The pressure at which the mean nearest-neighbour distance of MgSnN2 (R3m) reaches 2.0333 Å within 0.0020 Å is sought. It is determined by PBE calculations with SIESTA 5.4.2. The settings available for runs are limited to 0, 2.5, 5, 7.5 and 10 GPa.

The first run, at 0 GPa, gives 2.0829 Å. It is known that pressure usually brings the atoms closer together. With the current value too high, 5 GPa was therefore chosen next, and 2.0557 Å was obtained. From a straight line through the last two results, the target is expected at about 9.1 GPa. The run at 10 GPa, the nearest possible, gives 2.0332 Å. Since the target is reached within the tolerance, the search is complete.